To identify which of 9 crystals of space group R3m that contain sulfur had a minimum direct gap of 1.3 eV within 0.1 eV, the candidates were calculated individually with PBE+D4 in CP2K. Earlier calculations had already provided the mean nearest-neighbour distance for each candidate, as shown below.

| candidate | mean nearest-neighbour distance (Å) |
|---|---|
| Al4TeSeS2 | 2.44 |
| In4TeSeS2 | 2.66 |
| InS | 2.54 |
| Cd5Se2S3 | 2.57 |
| BiSbS3 | 2.75 |
| CdZnS2 | 2.39 |
| MgZn3CdS5 | 2.36 |
| ZnS | 2.33 |
| Ga4TeSeS2 | 2.44 |

Earlier results for crystals of space group R3m that contain sulfur showed that those with a larger mean nearest-neighbour distance mostly had a smaller minimum direct gap, and this guided the choice of candidates.

Starting with MgZn3CdS5, the calculation gave 1.6 eV. The value lay above the target, so the search moved to a larger mean nearest-neighbour distance. For Al4TeSeS2, with 2.44 Å, the calculation gave 1.1 eV. By a linear estimate from the two latest results, the target corresponds to a mean nearest-neighbour distance of about 2.41 Å. The closest remaining candidate, CdZnS2 at 2.39 Å, yielded 1.3 eV. This crystal matched the target of 1.3 eV, and the search ended after three runs.